The question was which of 11 crystals of space group P6_3/mmc had a density of 3.9 g/cm³, within 0.2 g/cm³. We calculated the density one candidate at a time, with PBE in the unnamed code.

The mean atomic mass of every candidate was already known and was listed as follows.

```
candidate	mean atomic mass (u)
PbTe	167.4
GaGeSb2	96.5
Cd3Mo	108.3
GaO	42.9
Ca3B	32.8
B5As2	29.1
AgI3	122.1
Ca2Sn2N	66.3
PdSb3	117.9
CaBC	21.0
BSe	44.9
```

The choice was guided by earlier results for crystals of space group P6_3/mmc, where those with a higher mean atomic mass mostly also had a higher density.

First up was PdSb3. Its density was 7.5 g/cm³.

It was too high, so we went for a crystal with a lower mean atomic mass. That was B5As2, at 29.1 u, and it came out at 4.0 g/cm³.

That matched 3.9 g/cm³, which made this the crystal we had been after.